The task is to find a crystal with a net spin moment per atom of 0.319 μB, within 0.060 μB, among 13 films with (11-20) faces. The net spin moment per atom of each candidate is computed separately with PBEsol in VASP. Values of mean nearest-neighbour distance for the candidates, known from earlier calculations, are given in the table.

| candidate | crystal structure | film | mean nearest-neighbour distance (Å) |
|---|---|---|---|
| CrAgTe2(11-20) | P-3m1 | 8.3 Å | 2.667 |
| ZnCo(11-20) | WC type | 6.4 Å | 2.376 |
| MnSb(11-20) | NiAs type | 6.0 Å | 2.657 |
| CaMn2Sb2(11-20) | P-3m1 | 8.3 Å | 2.689 |
| CoW(11-20) | WC type | 8.1 Å | 2.465 |
| KGdS2(11-20) | R-3m | 8.1 Å | 2.754 |
| Al3Co(11-20) | R-3m | 5.6 Å | 2.455 |
| VC(11-20) | WC type | 9.8 Å | 2.012 |
| HfTiN2(11-20) | P-6m2 | 8.9 Å | 2.075 |
| NiPtRu2(11-20) | P3m1 | 4.0 Å | 2.419 |
| NaPrS2(11-20) | R-3m | 6.1 Å | 2.733 |
| CrB2(11-20) | P6/mmm | 7.4 Å | 1.865 |
| MnAlPt(11-20) | P6_3/mmc | 6.4 Å | 2.530 |

The choice is guided by a trend seen in earlier results for films with (11-20) faces: a larger mean nearest-neighbour distance mostly comes with a larger net spin moment per atom.

We begin with CrB2(11-20) and obtain 0.120 μB.

The result is below target, so a larger mean nearest-neighbour distance is called for. HfTiN2(11-20) has 2.075 Å and comes out at 0.096 μB.

The result for HfTiN2(11-20) moved away from the target, against the rule of thumb. The mean nearest-neighbour distance is therefore not the only factor. The search continues. Since the value is too low, the search turns to a larger mean nearest-neighbour distance, choosing NiPtRu2(11-20) (2.419 Å). It gives 0.164 μB.

The result falls short of the target. We therefore choose CoW(11-20), whose mean nearest-neighbour distance is larger (2.465 Å), and obtain 0.293 μB.

This crystal is the one sought, and the search ends.